We search 14 sheets that contain tellurium for one with an ionisation energy of 5.34 eV, within 0.04 eV, and calculate each candidate in turn with PBE+D3(BJ) in Quantum ESPRESSO.

We start from the band gap of each candidate, which earlier calculations provide. These values appear in the table below.

| candidate | form | band gap (eV) |
|---|---|---|
| GaTe | single layer | 1.517 |
| Sb4Te3Se3 | single layer | 0.373 |
| Bi4Te4SeS | 2 layers | 0.553 |
| GaTeCl | 3 layers | 2.181 |
| CuTe2Cl | single layer | 0.822 |
| GaGeTe | 2 layers | 0.532 |
| Bi4Sb2Te9 | single layer | 0.858 |
| Bi2Sb4Te6Se3 | 2 layers | 0.460 |
| InCuTe2 | 3 layers | 0.253 |
| HgPbTe2 | single layer | 0.539 |
| Bi2Sb4Te3Se6 | single layer | 0.867 |
| Sb4Te5Se | 2 layers | 0.386 |
| InTe | parallel, Te over In | 1.017 |
| Bi3SbTe6 | single layer | 0.930 |

We choose candidates using a trend from earlier results for sheets that contain tellurium: where the band gap is larger, the ionisation energy is mostly higher.

The first candidate is CuTe2Cl, and its ionisation energy comes out as 4.98 eV. We need a higher result, so we take InTe, with a larger band gap of 1.017 eV. The calculation gives 5.05 eV. The value falls short, and GaTe (band gap 1.517 eV, which is larger) comes next, giving 5.32 eV. This crystal matches the target of 5.34 eV, and the search ends.